Locating a chosen net spin moment per atom within crystals of space group P4/mmm

Which of 16 crystals of space group P4/mmm has a net spin moment per atom of 1.8 μB, within 0.1 μB? To answer this, I calculated the net spin moment per atom of one candidate after another with SCAN in VASP. The structures used here are those obtained from an earlier relaxation with PBEsol.

From earlier calculations, I have the following values of density of states near the Fermi level for the candidates.

| candidate | DOS within 0.2 eV of the Fermi level (states/eV per atom) |
|---|---|
| Co5Pd | 0.69 |
| MgCoO2 | 0.33 |
| NdV2PbO5 | 0.83 |
| Fe2NiRu | 1.30 |
| Ir2Pb2O5 | 0.47 |
| BaSrRu2O6 | 1.00 |
| Co2SiGe | 0.35 |
| CaFeO2 | 0.31 |
| Rh2Pb2O5 | 0.47 |
| Co3Pd | 0.62 |
| Fe2PtRu | 1.23 |
| MgCrO2 | 0.23 |
| Fe2PdRu | 1.07 |
| Sr2TaRuO6 | 0.18 |
| La2MnSiO6 | 0.26 |
| FeCo6Pt | 0.73 |

Among crystals of space group P4/mmm, a higher density of states near the Fermi level has mostly gone with a larger net spin moment per atom in earlier results, and I chose candidates accordingly.

For the first candidate, La2MnSiO6, the calculation gives 0.4 μB.

The value is below the target. Moving to a higher density of states near the Fermi level, I calculated BaSrRu2O6, whose density of states near the Fermi level is 1.00 states/eV per atom, and found 0.0 μB.

Against the rule of thumb, BaSrRu2O6 moved the result away from the target. The density of states near the Fermi level evidently does not determine the outcome alone, and the search continued. Since the result falls short of the target, the next candidate has a higher density of states near the Fermi level. I took Fe2NiRu (1.30 states/eV per atom) and obtained 1.8 μB.

The search therefore ends here, with this crystal as the one sought.